At which volume per atom does the band gap of CdTe (zinc blende) come to 0.77 eV, within 0.03 eV? We answer this with calculations using PBE+D4 in the unnamed code. Calculations were possible only at 32.922, 33.193, 33.41 and 35.267 Å³.

We start at 35.267 Å³, which gives 0.66 eV. Because the starting setting was already at the edge of the range, a result that is too low leaves the search with only one direction to move in. Trying 33.41 Å³ next gives 0.83 eV. Between the neighbouring settings 33.41 Å³ and 35.267 Å³, the result passes from one side of 0.77 eV to the other, yet neither value is within the tolerance. We therefore keep 33.41 Å³, which gives 0.83 eV. A straight line through the two results suggests that the target would be met at about 34.07 Å³.